**Share of In replaced by Al as a control on the density of In2AsP (Cm)**

This search looks for the share of In replaced by Al that brings the density of In2AsP (Cm) to 3.381 g/cm³ within 0.100 g/cm³. All runs use PBE in GPAW. Runs are possible at 0, 16.7, 66.7, 83.3 and 100 % only, so the answer has to be one of these settings.

A first run is made at 16.7 % and gives 4.750 g/cm³.

The result lies above the target. To find out which way to move, the next run is made at 83.3 %, which gives 3.405 g/cm³. That result lies close enough to 3.381 g/cm³, so no further run is needed.